# Picking from crystals that contain phosphorus a crystal with the right density

To find a crystal with a density of 3.081 g/cm³ (within 0.100 g/cm³) among 12 crystals that contain phosphorus, I ran PBEsol calculations in the unnamed plane-wave code, one candidate after another. For guidance, the table below gives the known mean atomic mass of each candidate.

```
candidate     structure  mean atomic mass (u)
AlGaIn2P4           R3m                 56.28
CdCuP          P6_3/mmc                 68.98
AlBPN              Pmm2                 20.69
Ga4Cu2P2SeS3         C2                 53.59
NaHgP            P6_3mc                 84.85
In6SbP5              Cm                 80.46
Al2In2SbAs2P       Cmmm                 73.27
Mg2Pb2As3P          R3m                 89.84
ScPS2              C2/c                 35.01
AlGa5SbP5          P3m1                 54.35
Ga2AsP             R-3m                 61.34
GaInAsP             R3m                 72.61
```

Past results for crystals that contain phosphorus show the mean atomic mass and density rising together for the most part, with a higher mean atomic mass generally meaning a higher density. That shaped the order of the search.

First up was Ga2AsP, at 5.805 g/cm³. That is too high, so the next candidate had a lower mean atomic mass: AlBPN, at 20.69 u. It gave 3.103 g/cm³. This crystal fits the target, so no further candidates needed checking.